### Tuning the density of Th2SbN2 (I4/mmm) through the biaxial strain in the (001) plane

The aim is to find the biaxial strain in the (001) plane at which the density of Th2SbN2 (I4/mmm) reaches 9.26 g/cm³ within 0.01 g/cm³. Each run uses CHGNet 0.3.0 in the chgnet package. Only the settings -3, -2, -1 and 0 % are available for calculation.

Run 1 is at 0 % and gives 9.00 g/cm³. The search has so far given a value that is too low. We used the fact that stretching a crystal usually lowers its density to choose the next setting. That setting is -2 %. The result is 9.16 g/cm³. A linear estimate gives about -3.2 %. The nearest setting that can be used is -3 %. It gives 9.26 g/cm³. With 9.26 g/cm³, the run at -3 % meets the target of 9.26 g/cm³. The search used three runs.